# Search among crystals of space group I-42m for a given volume per atom

Which of 12 crystals of space group I-42m has a volume per atom of 9.7 Å³, within 0.6 Å³? Candidates are calculated one at a time with r2SCAN in the unnamed code.

The mean atomic mass is available for all candidates beforehand:

```
candidate   mean atomic mass (u)
K3TaO8                      35.5
Zn2AlAgO4                   41.2
Cu2HgPbTe4                 130.7
AlNi2AgTe4                  95.3
HfZnCu2Se4                  85.9
Si3Ge4Sn                    61.7
Zn4TeSe2S                   72.4
Zr2HfTiS8                   55.4
VAg3O4                      54.8
MgAg2SnS4                   60.9
LaLuSc2O6                   50.0
SrTiAl2O6                   28.5
```

The choice is guided by earlier results for crystals of space group I-42m: a higher mean atomic mass there mostly comes with a larger volume per atom.

Starting with Zr2HfTiS8, the result is 20.5 Å³.

Since the value is too high, the next candidate is SrTiAl2O6, whose mean atomic mass is lower (28.5 u). Result: 9.9 Å³.

This is the crystal being looked for. The search ends after two runs.